Using PBEsol in the unnamed plane-wave code, we look for the strain along [010] under uniaxial stress that brings the maximum zone-centre phonon frequency without LO shift of Na2GaCoO4 (C2/m) to 556.8 cm⁻¹, allowing a tolerance of 0.5 cm⁻¹. No settings other than 0, +0.8, +1.6 and +2.4 % were considered in the runs.

The first run, at +1.6 %, gives 560.0 cm⁻¹. As the result is too high and the direction of change is not yet known, a second calculation at +2.4 % follows, giving 557.1 cm⁻¹. The value falls within the tolerance, and the search stops here, having used two runs.